Films with (10-11) faces with a prescribed ionisation energy

Task: find, among 11 films with (10-11) faces, a crystal whose ionisation energy is 6.911 eV (tolerance 0.200 eV). Method: PBE, program: Quantum ESPRESSO, one candidate per run.

Earlier calculations give the band gap for each candidate, as listed below.

```
candidate,crystal structure,film,band gap (eV)
In2O3(10-11),R-3c,6.9 Å,1.6
Li2SnN2(10-11),P-3m1,10.1 Å,1.3
Li6TeO6(10-11),R-3,10.0 Å,2.7
Al2O3(10-11),R-3c,6.0 Å,4.8
Rb2O(10-11),R-3m,18.2 Å,0.3
MgSiO3(10-11),R-3,8.0 Å,3.1
CaZn2As2(10-11),P-3m1,9.7 Å,0.8
Li2HfN2(10-11),P-3m1,10.0 Å,1.2
Ga2O3(10-11),R-3c,8.4 Å,1.8
LiNbO3(10-11),R-3,4.3 Å,3.2
AlGaO3(10-11),R-3,16.3 Å,2.5
```

The choice is guided by earlier results for films with (10-11) faces: in these, a larger band gap mostly comes with a higher ionisation energy.

We start with Li6TeO6(10-11). The result is 4.992 eV. Since the value is below the target, we move to a larger band gap and take MgSiO3(10-11), whose band gap is 3.1 eV. The result is 5.490 eV. Too low. Next is a crystal with a larger band gap, namely LiNbO3(10-11) (3.2 eV), which gives 7.090 eV. This crystal meets the target 6.911 eV within the tolerance, so it is the one sought. The search ends after three runs.